Selection of a crystal from crystals of space group P4/mmm for a set formation energy

The aim was to find which of 9 crystals of space group P4/mmm had a formation energy of -0.4190 eV/atom, within 0.1000 eV/atom. The formation energy was calculated with AM05 in SIESTA 5.4.2 for one candidate at a time. The following table records the mean nearest-neighbour distance of the candidates, taken from calculations made earlier.

```
candidate,mean nearest-neighbour distance (Å)
Sr2ZrTiO6,2.139
MgZr2As3Cl,2.635
CaIn2Sn,3.252
Rb2CdPbI6,3.245
BaSr2Hf3O9,2.223
TaAlCo2,2.502
Pt2SeS,2.561
SrFeNO2,2.030
Ta3AlRu2,2.732
```

Among crystals of space group P4/mmm, a larger mean nearest-neighbour distance had been found mostly to go with a higher formation energy in earlier results. The search made use of this trend. Starting with Sr2ZrTiO6, the calculation gave -3.2900 eV/atom. To raise the result, a candidate with a larger mean nearest-neighbour distance was selected, namely CaIn2Sn (3.252 Å). It gave -0.4019 eV/atom. The value agreed with the target of -0.4190 eV/atom, so this crystal was taken as the one sought.